At what biaxial strain in the (100) plane would the band gap of NaLi3H4 (Pmmm) reach 3.258 eV, within 0.009 eV? Calculations with PBE in VASP were used to find out. Only a fixed set of settings was available for the simulations: -1.5, -0.75, 0, +0.75 and +1.5 %.

At 0 %, the starting point, the result was 3.328 eV. The first value was too high. Without knowing which way to move, we ran a second calculation at +0.75 %, which gave 3.283 eV.

A straight line through the last two runs reached the target at about +1.17 %. The nearest available setting was +1.5 %, which gave 3.239 eV. Although 3.258 eV fell between the values for +0.75 % and +1.5 %, neither was within the tolerance, and no setting lay between them. +1.5 % was the closer, giving 3.239 eV. A straight-line estimate between the pair placed the target at about +1.18 %.